**Search for a density target among crystals of space group Pmma**

Target: density = 7.7 g/cm³ ± 0.2 g/cm³. Candidates: 11 crystals of space group Pmma. Method: PBEsol in the unnamed plane-wave code, one candidate per run.

Known mean atomic mass of the candidates:

| candidate | mean atomic mass (u) |
|---|---|
| HfSnO4 | 60 |
| InTlBi2 | 184 |
| LaZrNO2 | 55 |
| LaTiNO2 | 47 |
| TaNbPd2 | 122 |
| Y2MnCo2Ni | 68 |
| ZrHfTiAlN | 72 |
| VWB4 | 46 |
| SnSb | 120 |
| LaHfNO2 | 73 |
| AlCuPd2 | 76 |

For crystals of space group Pmma, earlier results indicate that the density is mostly higher where the mean atomic mass is higher. The search uses this as a guide. Run 1: LaTiNO2, 6.4 g/cm³. The value is below the target, which calls for a higher mean atomic mass. ZrHfTiAlN, at 72 u, gives 7.6 g/cm³. This crystal is the one sought, and the search ends after two runs.